**Finding the shear strain between [110] and [001] that gives Sr3CaSe4 (Pm-3m) a chosen minimum direct gap**

r2SCAN calculations in GPAW 26.7.0 are used to find the shear strain between [110] and [001] at which the minimum direct gap of Sr3CaSe4 (Pm-3m) equals 2.568 eV to within 0.004 eV. Runs are available at 0, +1.12, +2.25 and +3.38 % and at no other settings.

The search opens with a run at 0 %, which gives 2.653 eV. With the first run at a limit of the range and its value too high, the remaining choices all lie on one side. The run at +2.25 % yields 2.599 eV. A straight line through the last two runs reaches the target at about +3.5 %. The nearest available setting is +3.38 %, which gives 2.570 eV. This is within the tolerance, so the search is complete.

All runs discussed so far are collected in the following table, in the order they were carried out.

```
strain (%),minimum direct gap (eV)
0,2.653
2.25,2.599
3.38,2.570
```